# Which pressure gives NiRuSi4 (R-3m) the wanted lattice parameter c

This search finds the pressure that gives NiRuSi4 (R-3m) a lattice parameter c of 19.4067 Å, within 0.0200 Å. Each run is a PET-OMat-S calculation in UPET. The accessible settings are limited to 0, 2.5, 5 and 10 GPa.

A first calculation at 0 GPa returns 19.4553 Å. The value so far is too high. Since pressure usually shortens the lattice parameters, the next run uses 2.5 GPa, which gives 19.3648 Å. Between 0 GPa and 2.5 GPa the result crosses 19.4067 Å, yet neither setting falls within tolerance. The nearer of the two is 2.5 GPa, giving 19.3648 Å. Interpolating linearly between them gives about 1.3 GPa for the target.